This protocol describes a search through 12 films that contain nitrogen for an ionisation energy of 5.6 eV, within 0.1 eV. The candidates are calculated one by one with VASP 6.6.1 at the r2SCAN level. For each candidate, the band gap is known from previous calculations, as listed here.

```
candidate       crystal structure    film  band gap (eV)
H4BrN(110)                  P-43m  11.2 Å            4.4
In5P3N2(11-20)                R3m   3.9 Å            1.8
YScInN3(010)                 Imm2   4.7 Å            1.8
Sc5InN6(100)                 C2/m   6.8 Å            1.2
AlN(110)              zinc blende  15.5 Å            3.3
CsCSN(100)                   Pnma  15.9 Å            4.8
Sr3CrN3(0001)              P6_3/m  10.4 Å            0.3
B2PN(11-20)                   R3m  10.1 Å            0.2
BN(10-10)                wurtzite  11.0 Å            4.4
YSc2InN4(100)              I4/mmm   4.6 Å            1.5
ScGaN2(10-10)                R-3m   3.6 Å            1.1
Ge2N2O(110)                Cmc2_1   9.8 Å            2.5
```

To guide the choice, we rely on a trend seen in earlier results for films that contain nitrogen: where the band gap is larger, the ionisation energy is mostly higher as well.

The first candidate is Sc5InN6(100). Its ionisation energy comes out as 3.9 eV.

Too low. The next candidate should have a larger band gap, so we take AlN(110), whose band gap is 3.3 eV. Result: 5.8 eV.

We are above the target and go to a smaller band gap: the calculation for Ge2N2O(110), with a band gap of 2.5 eV, yields 6.8 eV.

The result for Ge2N2O(110) moved away from the target, against the rule of thumb. So the band gap is not all that counts. We continue the search. Since we are above the target, we move to a smaller band gap. YSc2InN4(100), at 1.5 eV, gives 3.6 eV.

The value falls short of the target. A candidate with a larger band gap is In5P3N2(11-20) (1.8 eV), and its result is 5.6 eV.

Hence this crystal is the one we set out to find, and the search ends.